The biaxial strain in the (0001) plane required for SnS2 (P6_3mc) to have a strain normal to the plane of −1.4 %, within a tolerance of 0.1 %, is found through a series of PBE+D3(BJ) calculations in the unnamed code. Calculations are available only at the settings -1.6, -0.8, +0.8 and +1.6 %.

At −1.6 %, the initial run gives 1.2 %. It is known that a crystal that is stretched in a plane usually gets thinner across it. As the result so far is too high, the search moves to −0.8 %, where the value is 0.6 %. A linear estimate from the last two results places the target near +1.87 %. The closest setting available, +1.6 %, yields −1.4 %. This is within the tolerance, and the search ends after three runs.

All runs described above appear in the table below, in the order of their execution.

```json
[
  {"strain (%)": -1.6, "normal strain (%)": 1.2},
  {"strain (%)": -0.8, "normal strain (%)": 0.6},
  {"strain (%)": 1.6, "normal strain (%)": -1.4}
]
```